We want the biaxial strain in the (0001) plane at which Sc3InN4 (R-3m) has a volume per atom of 12.21 Å³, to within 0.02 Å³, and we find it with PBE calculations in VASP. Runs are possible at -0.8, 0, +0.8 and +1.6 %, and at no other settings.

A first calculation at −0.8 % yields 11.76 Å³. With the current value too low, we can use a simple physical fact. Stretching a crystal usually gives it more volume. Following this, the search moves to +0.8 % and obtains 12.05 Å³.

A straight line through the last two runs reaches the target at about +1.68 %. The nearest available setting is +1.6 %, which gives 12.20 Å³. That is close enough, and the search ends.